## Finding the thickness of a film with (001) faces that gives Sc3Ga2N5 (C2/m) the wanted band gap

At which thickness of a film with (001) faces does the band gap of Sc3Ga2N5 (C2/m) reach 1.05 eV, within 0.01 eV? I ran PBEsol calculations in Quantum ESPRESSO to find out. The runs are limited to the following settings: 4.9, 9.8, 14.8 and 19.7 Å.

Starting at 9.8 Å gives 0.90 eV. The value is below the target, but one run says nothing about the slope. A second run at 14.8 Å gives 1.05 eV. Close enough to the target of 1.05 eV. Done after two runs.